Biaxial strain in the (001) plane required for a chosen volume per atom in BaSrTi2O6 (P4/mmm)

The aim is to find the biaxial strain in the (001) plane at which BaSrTi2O6 (P4/mmm) has a volume per atom of 12.403 Å³ to within 0.020 Å³, using rigid-ion Morse in LAMMPS 22 Jul 2025. The settings open to us are limited to -2, -1, 0, +1 and +2 %.

Starting at +2 %, we obtain 12.693 Å³.
The current value is too high. As stretching a crystal usually gives it more volume, 0 % is the sensible next step, and it gives 12.449 Å³.
Since the last step did not go far enough, we went on to -1 %. It gives 12.339 Å³.
The search ends without a match. The results for -1 % and 0 %, which are neighbours, bracket 12.403 Å³, yet both fall outside the tolerance. 0 % comes closest with 12.449 Å³. Linear interpolation puts the target at about -0.4 %.